### Selecting among crystals that contain tungsten by maximum atomic spin moment

Which of 8 crystals that contain tungsten reaches a maximum atomic spin moment of 1.6 μB, within 0.1 μB? Candidates are calculated one after another with r2SCAN+rVV10 in VASP. Structural relaxation was done separately, with PBEsol, before these runs.

The table lists the density of states near the Fermi level of every candidate, taken from earlier calculations.

| candidate | structure | DOS within 0.2 eV of the Fermi level (states/eV per atom) |
|---|---|---|
| Ba2FeWO6 | Fm-3m | 0.21 |
| TiNi2W | P4/mmm | 0.73 |
| FeW3 | Fm-3m | 0.52 |
| MnWB2 | Amm2 | 0.32 |
| HfCoWSi2 | I-4m2 | 0.59 |
| MnWAsP | P3m1 | 0.43 |
| CoW5 | Cmmm | 0.60 |
| RuWO5 | I4mm | 0.36 |

Among crystals that contain tungsten, a higher density of states near the Fermi level has mostly gone with a smaller maximum atomic spin moment in earlier results. The search uses this to choose candidates.

1. Candidate one, TiNi2W, yields 0.5 μB.
2. FeW3 follows, chosen for its lower density of states near the Fermi level of 0.52 states/eV per atom. Result: 2.4 μB.
3. A straight line through the last two results puts the target at a density of states near the Fermi level of about 0.61 states/eV per atom. Closest among those left is CoW5 (0.60 states/eV per atom), which gives 1.8 μB.

Search closed without a match after three runs. The results so far and the search rule indicate that the wanted crystal should have a density of states near the Fermi level between 0.60 states/eV per atom and 0.73 states/eV per atom. None of the untried candidates falls in that interval. Closest result: CoW5, at 1.8 μB.